Among 10 crystals of space group P-3m1 that contain oxygen, one with a volume per atom of 9.682 Å³ within 0.200 Å³ is sought. Candidates are calculated one after the other with SevenNet-0 using SevenNet 0.13.0. The table below gives the mean atomic mass of the candidates, known before the search begins.

```json
[
  {"candidate": "K2CoNiO4", "mean atomic mass (u)": 32.5},
  {"candidate": "Na2CoNiO4", "mean atomic mass (u)": 28.5},
  {"candidate": "Zr3SnPb2O9", "mean atomic mass (u)": 63.4},
  {"candidate": "NaLiNi4O6", "mean atomic mass (u)": 30.1},
  {"candidate": "Nb4BCO2", "mean atomic mass (u)": 53.3},
  {"candidate": "Nb2SnO6", "mean atomic mass (u)": 44.5},
  {"candidate": "LaGa2BiO6", "mean atomic mass (u)": 58.3},
  {"candidate": "Li2CoNiO4", "mean atomic mass (u)": 24.4},
  {"candidate": "NaNbO2", "mean atomic mass (u)": 37.0},
  {"candidate": "LaTiO3", "mean atomic mass (u)": 47.0}
]
```

For crystals of space group P-3m1 that contain oxygen, previous results suggest that the mean atomic mass and the volume per atom tend to rise together: those with a higher mean atomic mass mostly have a larger volume per atom. This serves as a guide in the present search.

Starting with Zr3SnPb2O9, the calculated volume per atom is 15.012 Å³.

To lower the result, a candidate with a lower mean atomic mass is selected, namely Li2CoNiO4 (24.4 u). It yields 8.786 Å³.

Linear estimation from the two latest results indicates a mean atomic mass of about 30.0 u. Of those remaining, NaLiNi4O6 (30.1 u) is the nearest, and it gives 9.592 Å³.

With this result, the crystal sought has been found, the target of 9.682 Å³ having been met after three runs.